Using PBEsol in SIESTA 5.4.2, we search for the biaxial strain in the (010) plane at which the density of ZnPbS2 (Cm) lies within 0.010 g/cm³ of 5.908 g/cm³. We are restricted to the settings -1.5, -0.75, 0, +0.75 and +1.5 %, and no other runs can be performed.

At 0 %, the starting point, the result is 5.974 g/cm³. So far the value is too high. Since stretching a crystal usually lowers its density, the next setting should lie on the side that corrects this, and we therefore try +1.5 %, which gives 5.838 g/cm³.

From a linear estimate through the last two runs, the target should lie near +0.73 %. The closest setting on offer is +0.75 %, which gives 5.905 g/cm³. Since this is close enough to the target of 5.908 g/cm³, no further runs are needed.